Finding the right pressure for a chosen change in volume per atom in LaLuAl2O6 (P-3m1)

Calculations with r2SCAN, run in VASP 6.6.1, are used here to find the pressure that brings the change in volume per atom of LaLuAl2O6 (P-3m1) to −5.084 % within 0.300 %. The calculations can only be run at a fixed set of settings: 5, 10, 15 and 20 GPa.

To begin with, a calculation at 5 GPa yields −2.708 %.

With the first run at a limit of the range and its value too high, the remaining candidates all lie on one side. Trying 15 GPa next gives −7.137 %.

A straight line through the last two runs reaches the target at about 10.4 GPa. The nearest available setting is 10 GPa, which gives −5.059 %.

This lands close enough to the target of −5.084 %, and the search stops there.

All the runs mentioned so far appear in the table below, listed in the order in which they were made.

| pressure (GPa) | change in volume (%) |
|---|---|
| 5 | −2.708 |
| 15 | −7.137 |
| 10 | −5.059 |